Target: a maximum zone-centre phonon frequency without LO shift of 328.85 cm⁻¹, within 4.00 cm⁻¹, among 10 crystals that contain selenium. Candidates are run one by one with PBEsol+D3 in SIESTA. Known mean atomic masses of the candidates:

<table>
<tr><th>candidate</th><th>structure</th><th>mean atomic mass (u)</th></tr>
<tr><td>RbMg2AsSe</td><td>I-4m2</td><td>57.59</td></tr>
<tr><td>InCuSe2</td><td>P-4m2</td><td>84.08</td></tr>
<tr><td>MgZnSe2</td><td>P3m1</td><td>61.91</td></tr>
<tr><td>ZnCdSe2</td><td>R3m</td><td>83.93</td></tr>
<tr><td>In4TeSe2S</td><td>P3m1</td><td>97.11</td></tr>
<tr><td>Zn2HgTe2Se</td><td>I-4m2</td><td>110.92</td></tr>
<tr><td>CdHgSeS</td><td>P3m1</td><td>106.01</td></tr>
<tr><td>Cd5TeSe2S2</td><td>I-4m2</td><td>91.17</td></tr>
<tr><td>In2TeSe</td><td>R3m</td><td>109.05</td></tr>
<tr><td>Zn6Te3SeS2</td><td>P31m</td><td>76.51</td></tr>
</table>

Among crystals that contain selenium, a higher mean atomic mass has mostly gone with a lower maximum zone-centre phonon frequency without LO shift in earlier results, and the choice follows this. First: Zn2HgTe2Se, with a maximum zone-centre phonon frequency without LO shift of 212.87 cm⁻¹. Too low, so next is MgZnSe2, with its lower mean atomic mass (61.91 u). It comes out at 308.36 cm⁻¹. Below the target. A lower mean atomic mass is tried with RbMg2AsSe (57.59 u), which gives 324.96 cm⁻¹. With this result the search is complete: this crystal meets 328.85 cm⁻¹.